We screened 13 crystals that contain magnesium for a Debye temperature of 241.2 K, within 20.0 K, by calculating one candidate at a time with PBE in the unnamed code.

For all candidates, the mean atomic mass was available beforehand and is listed below.

| candidate | structure | mean atomic mass (u) |
|---|---|---|
| MgBe3O4 | I-42m | 14 |
| MgZnSiGeO6 | R3 | 29 |
| MgTiO3 | R-3 | 24 |
| MgZnTe2 | P4/mmm | 86 |
| MgO | P6_3mc | 20 |
| MgZn2CdTe4 | P-4m2 | 97 |
| MgTiGeSnO6 | R3 | 36 |
| MgCd2O3 | P3m1 | 50 |
| MgZn2HgTe4 | P-4m2 | 108 |
| MgMnO3 | R-3 | 25 |
| MgCuO3 | R-3 | 27 |
| Mg2Zn3CdO6 | P31m | 38 |
| Ca2Mg4AsN3 | Cm | 29 |

The selection relied on a trend observed earlier for crystals that contain magnesium: where the mean atomic mass was higher, the Debye temperature was mostly lower. The search started with MgO and obtained 608.2 K. Since the value exceeded the target, the next candidate was chosen with a higher mean atomic mass. The calculation for MgZnTe2 (86 u) yielded 219.3 K. To raise the result, we selected Mg2Zn3CdO6, whose mean atomic mass of 38 u was lower, and obtained 403.5 K. The value lay above the target, and the search moved to a higher mean atomic mass. The candidate MgCd2O3, with a mean atomic mass of 50 u, gave 286.1 K. The search terminated after four runs without identifying the wanted crystal. Its mean atomic mass was constrained by the results and the guiding rule to lie between 50 u and 86 u, yet the untried candidates all lay outside this range. The result closest to it was 219.3 K, obtained for MgZnTe2.